The question is which of 11 crystals that contain oxygen has a maximum zone-centre phonon frequency without LO shift of 694 cm⁻¹, within 30 cm⁻¹. We calculate the maximum zone-centre phonon frequency without LO shift one candidate at a time with HSE06 in the unnamed plane-wave code. The mean nearest-neighbour distance for each candidate is already known from earlier calculations:

```
candidate,mean nearest-neighbour distance (Å)
Y3InO (Pm-3m),2.58
Sc2O3 (C2/m),2.03
BaPb3O4 (I4mm),2.32
LuScTa2O8 (I-4m2),1.89
MgSnO3 (R-3),2.03
TiO2 (rutile),1.94
WO3 (P4/nmm),1.81
Lu3MgO (Pm-3m),2.56
Sr2ScBiO6 (R-3),2.17
Sc4O (Pm-3m),2.47
SnO2 (rutile),2.06
```

Earlier results for crystals that contain oxygen show that a larger mean nearest-neighbour distance mostly goes with a lower maximum zone-centre phonon frequency without LO shift. We use that to guide the choice.

The first candidate is Sc4O, and its maximum zone-centre phonon frequency without LO shift comes out at 296 cm⁻¹. Too low. Next is Sc2O3, whose mean nearest-neighbour distance is smaller at 2.03 Å, and it gives 684 cm⁻¹. This crystal fits the requirement, which wraps up the search after two runs.